A change in volume per atom of -2.660 %, within 0.100 %, was sought for ZrNbGe2O8 (P-4m2) by varying the pressure. All runs were performed with PBEsol in VASP 6.6.1. Runs are restricted to the settings 1.5, 3, 4.5 and 6 GPa.

The first run, at 6 GPa, gave -3.469 %. Since the first run, at the outermost setting, gave too low a value, only one direction was left open. Accordingly, 3 GPa was examined next, and -1.833 % was obtained. A linear estimate from the last two runs places the target near 4.5 GPa. The run was made at 4.5 GPa, the closest setting available, and gave -2.673 %. The value agrees with the target of -2.660 % within the tolerance, and the search was therefore stopped after three runs.